# Which of the crystals of two elements meets a target density

Among 11 crystals of two elements, which one reaches a density of 0.7 g/cm³, within 0.1 g/cm³? Calculations with PBE in VASP go through them one at a time.

The table below gives the known mean atomic mass of each candidate.

```
candidate  structure  mean atomic mass (u)
LiSm       CsCl type                  78.7
SbAs2         P6/mmm                  90.5
TiB5          P6/mmm                  17.0
SnTe        wurtzite                 123.2
InSe            R-3m                  96.9
KZn2            R-3m                  56.6
B2C              P-1                  11.2
MgH2            Cmmm                   8.8
W3Mo          P4/mmm                 161.9
TiSn5         P4/mmm                 106.9
Sn4Se3          R-3m                 101.7
```

The choice is guided by a trend seen earlier for crystals of two elements: those with a higher mean atomic mass tend to have a higher density. First up is InSe, which gives 6.0 g/cm³. Above target. Next is TiB5, chosen for its lower mean atomic mass (17.0 u), and it gives 3.9 g/cm³. Too high, so the next pick has a lower mean atomic mass. That is MgH2, at 8.8 u, and it comes out at 0.8 g/cm³. This is the crystal we were looking for, found after three runs.